**Finding the biaxial strain in the (0001) plane that gives LiTaO3 (R3c) a chosen density**

This section searches for the biaxial strain in the (0001) plane that brings the density of LiTaO3 (R3c) to 7.372 g/cm³, to within 0.010 g/cm³, using PET-MAD-S 1.6 calculations in UPET. Calculations can be run only at the settings -1, -0.5, 0, +0.5 and +1 %, so the answer has to be taken from among these values.

The result of the first run, at 0 %, is 7.480 g/cm³. Here the value is too high, and stretching a crystal usually lowers its density. This points to +1 % as the next setting, which yields 7.377 g/cm³. The target, 7.372 g/cm³, is reached within the tolerance, so the search ends.